In this exercise I search 12 films with (110) faces for an ionisation energy of 3.84 eV, within 0.20 eV, calculating one candidate at a time with r2SCAN in VASP. Before these calculations, I relaxed the crystal structures with a different method, PBEsol. The table below lists the band gap of each candidate, taken from earlier calculations.

```json
[
  {"candidate": "SiGe(110)", "crystal structure": "zinc blende", "film": "7.8 Å, H-capped", "band gap (eV)": 1.49},
  {"candidate": "Mg2Cd3O5(110)", "crystal structure": "–", "film": "9 Å, Mg at the surface", "band gap (eV)": 1.33},
  {"candidate": "PbSnS2(110)", "crystal structure": "P4/mmm", "film": "8.7 Å", "band gap (eV)": 0.32},
  {"candidate": "SrCaPBr(110)", "crystal structure": "–", "film": "9 Å, Ca at the surface", "band gap (eV)": 0.89},
  {"candidate": "LiAsSe2(110)", "crystal structure": "C2/m", "film": "16.2 Å", "band gap (eV)": 0.31},
  {"candidate": "CsTlICl(110)", "crystal structure": "P4mm", "film": "13.7 Å", "band gap (eV)": 3.34},
  {"candidate": "Sc2GaN3(110)", "crystal structure": "I4/mmm", "film": "8.8 Å", "band gap (eV)": 1.50},
  {"candidate": "AlB2N3(110)", "crystal structure": "–", "film": "8 Å, Al at the surface", "band gap (eV)": 0.33},
  {"candidate": "MgGeAs2(110)", "crystal structure": "I-42d", "film": "8.4 Å", "band gap (eV)": 1.05},
  {"candidate": "SiGeO4(110)", "crystal structure": "I4_1md", "film": "8.6 Å", "band gap (eV)": 3.60},
  {"candidate": "ZrSiO4(110)", "crystal structure": "–", "film": "9 Å, O at the surface", "band gap (eV)": 4.82},
  {"candidate": "AgGaS2(110)", "crystal structure": "I-42d", "film": "8.0 Å", "band gap (eV)": 2.15}
]
```

In earlier results for films with (110) faces, the band gap and the ionisation energy mostly rise together: a larger band gap usually means a higher ionisation energy. I let this guide the search.

1. I begin the search with AgGaS2(110) and obtain 6.16 eV.
2. Too high. The next candidate should have a smaller band gap, so I pick PbSnS2(110) (0.32 eV), which gives 3.77 eV.

It matches the target of 3.84 eV within the tolerance, so this is the crystal I was looking for.